Which of 12 crystals of two elements has a density of 5.9 g/cm³, within 0.3 g/cm³? To answer this, the density is calculated with PBEsol+D4 in VASP for one candidate after another.

For each candidate, the mean atomic mass is already known and is given in the following table.

\begin{tabular}{lrr}
\hline
candidate & structure & mean atomic mass (u) \\
\hline
Ti3Al & P-6m2 & 42.65 \\
NbAs & I4\_1md & 83.91 \\
TaP & I4\_1md & 105.96 \\
SiO & CsCl type & 22.04 \\
Al2Pt & antifluorite & 83.01 \\
PbSe & CsCl type & 143.09 \\
TiPd & CsCl type & 77.14 \\
FePt & P4/mmm & 125.46 \\
CaNi2 & cubic Laves & 52.49 \\
TiCo & CsCl type & 53.40 \\
SiC & P6\_3mc & 20.05 \\
SiF & CsCl type & 23.54 \\
\hline
\end{tabular}

Earlier results for crystals of two elements show that those with a higher mean atomic mass mostly have a higher density. This guides the choice of candidates.

1. First, NbAs is calculated, giving 8.2 g/cm³.
2. This is too high, so the next candidate has a lower mean atomic mass: TiCo, whose mean atomic mass is 53.40 u. It gives 7.1 g/cm³.
3. From the last two results, a straight line reaches the target at a mean atomic mass of roughly 20.12 u. The remaining candidate closest to this is SiC, at 20.05 u, and it gives 3.3 g/cm³.
4. A straight line through the last two results puts the target at a mean atomic mass of about 42.87 u. Of the candidates left, Ti3Al comes nearest, at 42.65 u, and it gives 4.3 g/cm³.
5. This is too low, so the next candidate has a higher mean atomic mass: CaNi2, whose mean atomic mass is 52.49 u. It gives 6.0 g/cm³.

That value is close enough to 5.9 g/cm³, so this crystal is the one sought, found after five runs.